**WSnO5 (Pm): pressure required for a target volume per atom**

The question is at which pressure the volume per atom of WSnO5 (Pm) reaches 12.96 Å³, within 0.09 Å³. Calculations with PBE in VASP answer it. Runs could be performed at 0, 4, 8, 12 and 16 GPa and at no other settings.

At 4 GPa, the first run yields 13.44 Å³. The result is too high, and because pressure lowers the volume per atom, the search moves to 12 GPa, where the value is 12.62 Å³. A straight line through the last two runs reaches the target at about 8.7 GPa. The nearest available setting, 8 GPa, gives 12.98 Å³. This lies within the tolerance, and the search ends after three runs.

The table below summarizes every run, arranged in the sequence in which it was performed.

```
pressure (GPa)  volume per atom (Å³)
4                              13.44
12                             12.62
8                              12.98
```